Sought among 8 crystals of space group I-4m2: a shear modulus of 22 GPa, within 1 GPa. Candidates are calculated one at a time with PET-OMat-S in UPET 0.3.1. The volume per atom of the candidates, from earlier calculations:

| candidate | volume per atom (Å³) |
|---|---|
| Hf2TiSiO8 | 11.7 |
| AlGa2P2N | 17.5 |
| Ga2InP3 | 22.6 |
| CoPtB2 | 9.4 |
| BaFeCuAs2 | 21.1 |
| Al3Ga2As4N | 20.2 |
| RbFeNiAs2 | 21.1 |
| Zn2HgTe2Se | 29.7 |

For crystals of space group I-4m2, earlier results link a larger volume per atom mostly to a lower shear modulus. The choice of candidates follows this.

The first candidate, AlGa2P2N, gives 57 GPa. The result is too high, which points to a larger volume per atom. The next candidate is therefore Ga2InP3, with a volume per atom of 22.6 Å³, and it gives 40 GPa. By a straight line through the last two results, the target lies near a volume per atom of 28.0 Å³. Zn2HgTe2Se, at 29.7 Å³, comes nearest and gives 20 GPa. Search ended without a match after three runs. The results so far and the search rule place the wanted volume per atom between 22.6 Å³ and 29.7 Å³, but no untried candidate falls in that range. Closest result: Zn2HgTe2Se, with 20 GPa.